## Selecting from crystals that contain oxygen by density

We now ask which of 12 crystals that contain oxygen has a density of 2.4 g/cm³, within 0.2 g/cm³, calculating the density for one candidate at a time with PBEsol in VASP 6.6.1. As a guide, the following table gives the known mean atomic mass of each candidate.

```
candidate  structure  mean atomic mass (u)
ScBi3O6         P3m1                    77
KGaSnO4         P6_3                    42
Li8TiO6       P6_3cm                    13
PbZrO3          Cmcm                    69
HfTi2GeO8       Pmmm                    40
SrHfNb2O8         Cm                    48
ScVPb2O6      P4/mmm                    61
TiGe3O8           P2                    33
Ba3PtO4       I4/mmm                    84
K6CuAuO2       P-6m2                    53
TiAlO3           R3c                    25
YBiSbBrO4     I4/mmm                    70
```

Among crystals that contain oxygen, a higher mean atomic mass has mostly gone together with a higher density in earlier results. We use this trend to decide which candidate to try next.

1. For the first candidate, TiAlO3, the density comes to 4.3 g/cm³.
2. Since the result is too high, Li8TiO6 comes next. Its mean atomic mass of 13 u is lower. The calculation gives 2.3 g/cm³.

This crystal thus meets the target of 2.4 g/cm³ within the tolerance, and the search is complete after two runs.